At what biaxial strain in the (0001) plane does the mean nearest-neighbour distance of TaMoSeS3 (P3m1) come to 2.462 Å? A result within 0.001 Å is accepted, and each run is made with PBE+D3(BJ) in GPAW. Only a limited set of settings is available for the calculations, namely 0, +1, +2 and +3 %.

First, the calculation is carried out at 0 %. The result is 2.455 Å. The next setting is fixed by the observation that stretching a crystal usually moves its atoms apart. As the present value is too low, the run is made at +1 %. It gives 2.462 Å. The result agrees with the target within the tolerance, so the search is stopped after two runs.